This search aims to identify, among 11 films with (11-20) faces, one whose surface energy equals 2.8 J/m² within 0.1 J/m². The surface energy of each candidate is computed individually with PBE in the unnamed plane-wave code. The mean nearest-neighbour distance of each candidate is known from earlier calculations and is listed below.

| candidate | crystal structure | film | mean nearest-neighbour distance (Å) |
|---|---|---|---|
| Mg3HgSeS3(11-20) | P3m1 | 8.3 Å | 2.44 |
| Cd3TeS2(11-20) | P-3m1 | 8.0 Å | 2.60 |
| Ga5As2P3(11-20) | R3m | 5.9 Å | 2.39 |
| Mg4TeSe3(11-20) | R3m | 4.3 Å | 2.54 |
| GeSnTeSe(11-20) | R3m | 10.6 Å | 2.70 |
| HfTi3CN3(11-20) | R3m | 6.2 Å | 2.02 |
| Al4SiC2(11-20) | R-3m | 5.3 Å | 2.04 |
| CoRh(11-20) | WC type | 4.0 Å | 2.41 |
| CoNiRuGe6(11-20) | P3m1 | 4.1 Å | 2.41 |
| MgZnSe2(11-20) | P3m1 | 10.4 Å | 2.48 |
| CdHgS2(11-20) | R3m | 4.2 Å | 2.48 |

Among films with (11-20) faces, earlier results indicate that a larger mean nearest-neighbour distance mostly goes with a lower surface energy. The search uses this as a guide.

1. The first crystal taken up is Cd3TeS2(11-20), and its surface energy is found to be 0.3 J/m².
2. To bring the result up, a candidate with a smaller mean nearest-neighbour distance is needed. The next calculation is for HfTi3CN3(11-20), with a mean nearest-neighbour distance of 2.02 Å, and gives 2.8 J/m².

This lies within the tolerance, and the crystal is accordingly the one being looked for.